Our target is a density of states near the Fermi level of 0.560 states/eV per atom for Ta2C (CdI2 type), within 0.002 states/eV per atom. We vary the thickness of a film with (10-10) faces and calculate each setting with r2SCAN in the unnamed plane-wave code. We restrict the search to 8, 10.7, 13.4 and 16.1 Å, since the setup allows runs at these settings only.

Our first run uses 13.4 Å and returns 0.554 states/eV per atom. We are below the target, but one result cannot show the direction. A second run at 8 Å gives 0.715 states/eV per atom.

The target lies between the results at 8 Å and 13.4 Å, so we run 10.7 Å next, which lies between them. It gives 0.560 states/eV per atom. The value is close enough to 0.560 states/eV per atom, so no further runs follow.